The target was a band gap of 3.225 eV, within 0.100 eV, among 10 crystals of space group R-3m. Calculations used PBE in CP2K, one candidate at a time.

Values of formation energy for all candidates were available from earlier calculations and are tabulated below.

```
candidate  formation energy (eV/atom)
SnPb4S5                        -0.527
BaCaCl2F2                      -2.925
CoPt                           -0.053
NbSiO4                         -1.928
NaHF2                          -2.234
In2SbP                         -0.008
KPd2O3                         -0.794
ScGa6InN8                      -0.189
TaVSi2                         -0.029
Ti3W                            0.054
```

For crystals of space group R-3m, earlier results indicated that the band gap was mostly smaller when the formation energy was higher. Candidates were picked on that basis.

1. Candidate 1, TaVSi2, gave a band gap of 0.000 eV.
2. Below target, so the search moved to a lower formation energy: NbSiO4 (-1.928 eV/atom) gave 0.000 eV.
3. Too low. A lower formation energy was sought, and BaCaCl2F2, at -2.925 eV/atom, gave 3.163 eV.

With this result inside the tolerance, the crystal was identified and no further candidates were examined. The search used three runs.